At which thickness of a film with (110) faces does the band gap of AlP (zinc blende) reach 1.213 eV, within 0.010 eV? PBE calculations in SIESTA answer this. Calculations are available only at 3.9, 7.8, 11.7 and 15.6 Å.

At 7.8 Å, the starting point, the result is 1.408 eV. Since the result exceeds the target and a single run cannot show the direction, 3.9 Å is tried next. The result is 2.275 eV. The change moved away from the target. A run on the other side, at 15.6 Å, gives 1.214 eV. This is within the tolerance of the target, and the search ends after three runs.